Selecting from crystals that contain aluminium by longitudinal speed of sound

The goal is a longitudinal speed of sound of 4.4 km/s, within 0.2 km/s. We test 15 crystals that contain aluminium one by one, using SevenNet-0 in SevenNet. The table lists the volume per atom of each candidate, taken from earlier calculations.

| candidate | volume per atom (Å³) |
|---|---|
| LuScAl2O6 (P4/mmm) | 9.9 |
| Al7Pt3 (Im-3m) | 17.1 |
| Sc3Zn2AlO8 (R-3m) | 11.6 |
| Zr10Al3P3 (P-62m) | 19.8 |
| AlCuW2O8 (P2) | 10.9 |
| Zn3AlGaO6 (R3m) | 11.2 |
| ScAl2SbO6 (R3) | 10.6 |
| AlGaCdS4 (P2) | 23.5 |
| NbAlPb2O6 (P4/mmm) | 12.7 |
| AlAs (zinc blende) | 23.5 |
| Ga3AlN4 (Pm-3m) | 9.4 |
| ScAl3O6 (R3) | 9.5 |
| AlIn2As3 (Cm) | 27.5 |
| La2YAlO6 (R-3) | 13.4 |
| ScAlO3 (R32) | 10.3 |

Earlier results for crystals that contain aluminium show that a larger volume per atom mostly goes with a lower longitudinal speed of sound. This guides the choice.

The search begins with Zr10Al3P3, which gives 5.0 km/s. Too high, so a crystal with a larger volume per atom is tried: AlGaCdS4, at 23.5 Å³, which gives 4.3 km/s. The result is close enough to 4.4 km/s, so this is the crystal looked for.